### Biaxial strain in the (100) plane needed to reach a target volume per atom in AlNi2Sb (P4mm)

The task is to find the biaxial strain in the (100) plane at which AlNi2Sb (P4mm) has a volume per atom of 15.120 Å³, to within 0.020 Å³. The calculations use PBE in VASP 6.6.1. Keep in mind that runs exist only for -3, -1.5, 0, +1.5 and +3 %, so the answer must be one of these settings.

The search starts at 0 %, and the value there is 15.010 Å³. Because stretching a crystal usually gives it more volume, a result that is too low tells us which side to search on. The next run uses +1.5 % and gives 15.071 Å³. A linear estimate from the last two results puts the target near +2.7 %. We run the closest available setting, +3 %, and obtain 15.111 Å³. This is within the tolerance, so the search ends here.

The following table gathers the runs from the text above, kept in the order in which they were done.

\begin{tabular}{lr}
\hline
strain (\%) & volume per atom (Å³) \\
\hline
0 & 15.010 \\
1.5 & 15.071 \\
3 & 15.111 \\
\hline
\end{tabular}